Finding one of the crystals that contain strontium with the wanted minimum direct gap

Our aim was to identify, among 12 crystals that contain strontium, a crystal with a minimum direct gap of 1.00 eV to within 0.10 eV. Each candidate's minimum direct gap was calculated in turn with r2SCAN+rVV10 in VASP 6.6.1.

Earlier calculations have already given the formation energy for every candidate, and these values are collected in the following table.

```
candidate  structure  formation energy (eV/atom)
SrSnBr2O2       P4mm                      −1.917
SrMgS2        P4/mmm                      −1.923
SrSc2B2O7        R32                      −3.209
SrSnO3        P6_3mc                      −2.282
SrSnS3        P6_3mc                      −1.167
SrSn3O4           Cm                      −1.687
SrMgTe2       P4/mmm                      −1.373
SrZr2PbO6     P4/mmm                      −3.209
BaSrTi2O6       P4mm                      −3.551
SrCaZr2O6     P4/mmm                      −3.577
Sr2TaBiO6       Pmm2                      −2.686
SrMgO2        P4/mmm                      −2.665
```

The selection was guided by the trend seen earlier for crystals that contain strontium, in which a higher formation energy mostly comes with a smaller minimum direct gap. The first candidate was SrSnS3, whose minimum direct gap came out as 0.50 eV. As that fell short of the target, SrMgTe2 followed, a crystal with a lower formation energy (−1.373 eV/atom), and it gave 0.99 eV. The search therefore stopped with this crystal as the one being looked for.